Runs with HSE06 in the unnamed plane-wave code are used to locate the strain along [0001] under uniaxial stress at which the minimum direct gap of SiC (R3m) equals 4.188 eV, within 0.005 eV. Before these calculations, each structure was relaxed with PBEsol. Settings that can be run are limited to 0, +1.5, +3 and +4.5 %.

Run 1, at 0 %, gives 4.205 eV.
The starting setting was the end of the available range, and its value was too high. The search can move in one direction only. Next: +3 %, giving 4.157 eV.
The last two runs, joined by a straight line, put the target near +1.1 %. At +1.5 %, the nearest setting, the result is 4.188 eV.
That meets the target 4.188 eV within tolerance. Search stopped after three runs.